### Finding the pressure that gives AsOF (Cc) the wanted minimum direct gap

Question: at which pressure does AsOF (Cc) reach a minimum direct gap of 6.828 eV, to within 0.050 eV? The answer comes from DD-RSH-CAM calculations run in VASP. The crystal structures were relaxed with HSE06+D3 before these calculations. The available runs cover 0, 2, 4 and 8 GPa, and nothing in between or beyond.

We start at 0 GPa, which gives 7.783 eV. An extreme setting was tried first. The value there is too high. Only one direction is left open. Setting 4 GPa is run next. It yields 7.133 eV.

That moved toward the target but fell short, so we continue to 8 GPa and get 6.861 eV. That counts as a match for the target, and the search ends here after three runs.